This search covers 12 crystals that contain scandium. We seek a Debye temperature of 501.7 K within 20.0 K. Each candidate is calculated in turn with PET-OMAD-S in UPET 0.3.1. The table lists the mean atomic mass of each candidate, which is already known.

\begin{tabular}{lr}
\hline
candidate & mean atomic mass (u) \\
\hline
YSc3P4 (R-3m) & 43 \\
ScAgTeS (Pmm2) & 78 \\
Sc4AlN5 (R-3m) & 28 \\
ScNbTe2 (P-3m1) & 98 \\
Sc4Cu2AsPSe4 (C222) & 61 \\
ScZnAlPd (F-43m) & 61 \\
ScPt2 (cubic Laves) & 145 \\
Sc4Se3S (Pm-3m) & 56 \\
Sc3AlBN5 (Cm) & 24 \\
ScBN2 (Pna2\_1) & 21 \\
Y3ScCu4 (Im-3m) & 71 \\
ScGa4InN6 (Cm) & 44 \\
\hline
\end{tabular}

Earlier results for crystals that contain scandium show that a higher mean atomic mass mostly goes with a lower Debye temperature. This guides the choice.

The search begins with Sc4Cu2AsPSe4, which gives 163.5 K.

Since the value is too low, we try ScBN2. Its mean atomic mass of 21 u is lower. The result is 684.0 K.

The last two results suggest, by a linear estimate, a mean atomic mass of about 35 u. Sc4AlN5 is closest among those left, at 28 u. It yields 892.9 K.

The value for Sc4AlN5 moved away from the target. Thus mean atomic mass is not the only factor. We go on. Since the value is too high, we try ScGa4InN6. Its mean atomic mass of 44 u is higher. The result is 506.5 K.

The result is close enough to 501.7 K, so this is the crystal looked for.